For BaTaO3 (cubic perovskite), we seek the biaxial strain in the (111) plane at which the in-plane stress comes to -2.482 GPa within 0.500 GPa, using MACE-MPA-0 calculations in MACE 0.3.16. Calculations are available only at -2, -1, +1 and +2 %, so the answer must be chosen from these settings.

The search begins at -2 % with a value of -5.011 GPa. It is known that more stretching needs more tensile stress. The present value is too low, so the search moves to +1 % and obtains 2.292 GPa. A straight line through the last two runs reaches the target near -1.0 %. The nearest available setting, -1 %, gives -2.382 GPa. This agrees with the target of -2.482 GPa within the tolerance, so the search ends after three runs.